Task: find the pressure that gave TiS2 (R-3m) a mean nearest-neighbour distance of 2.3943 Å, to within 0.0010 Å. The calculations were done with rev-vdW-DF2 in VASP 6.6.1. Calculations were limited to the settings 0, 1, 2, 3 and 4 GPa.

The first run, at 0 GPa, gave 2.4187 Å.

At this stage the value was too high. It is known that pressure usually brings the atoms closer together. The search therefore continued with 2 GPa, and the result was 2.4062 Å.

According to a straight line through the two latest points, the target lay near 3.9 GPa. A run at 4 GPa, as close to this as possible, gave 2.3948 Å.

This was within the tolerance of the target, and the search ended after three runs.